Finding the pressure at which NaBiO2 (P4mm) reaches a given volume per atom

At which pressure does NaBiO2 (P4mm) have a volume per atom of 14.16 Å³, within 0.10 Å³? The calculations below, done with PBE in VASP 6.6.1, answer this. Runs are possible only at 0, 2.5, 5 and 7.5 GPa.

Run one, at 0 GPa: 16.73 Å³. The value so far is too high. Since pressure lowers the volume per atom, the next run was 5 GPa, which gave 14.45 Å³. Still short of the target in the right direction. A run at 7.5 GPa, further on, gives 13.89 Å³. No setting reaches the target of 14.16 Å³ within the tolerance. The target lies between the results for 5 GPa and 7.5 GPa, which are neighbouring settings, but neither result is close enough. The closest is 7.5 GPa, at 13.89 Å³. A straight line between the two results reaches 14.16 Å³ at about 6.3 GPa.